# Matching a required degree of spin polarisation near the Fermi level within crystals of space group R3m

Among 13 crystals of space group R3m, the aim is to find one whose degree of spin polarisation near the Fermi level equals 48.56 % to within 3.00 %. Candidates are calculated one after another with r2SCAN in the unnamed plane-wave code. All calculations start from structures relaxed beforehand with PBE.

Each candidate's mean atomic mass is known in advance and appears in the following table.

\begin{tabular}{lr}
\hline
candidate & mean atomic mass (u) \\
\hline
Ni2Pd2Pt3 & 130.8 \\
Co3Ni2Pd2 & 72.4 \\
CrCd2FePt2 & 120.5 \\
MnGaInO4 & 43.4 \\
VBiO3 & 61.6 \\
Co3Ni2Pt3 & 109.9 \\
Co3Cu2Pt3 & 111.1 \\
ErTlTeSe & 144.6 \\
Fe2Co3Pt3 & 109.2 \\
Ti4CrFe2Ir & 68.4 \\
GaInCuO4 & 44.6 \\
GaInFeO4 & 43.5 \\
RuBiO3 & 71.6 \\
\hline
\end{tabular}

Among crystals of space group R3m, a higher mean atomic mass mostly goes with a smaller value of degree of spin polarisation near the Fermi level, according to earlier results. The search makes use of this.

The calculation for Fe2Co3Pt3, taken first, yields 59.31 %. This result is too high, so the next candidate has a higher mean atomic mass: Ni2Pd2Pt3, with 130.8 u. It gives 14.63 %. From a linear estimate, the target corresponds to a mean atomic mass of about 114.4 u. The search continues with Co3Cu2Pt3, whose mean atomic mass of 111.1 u is nearest, and obtains 47.40 %. This is the crystal that was looked for, and the search ends.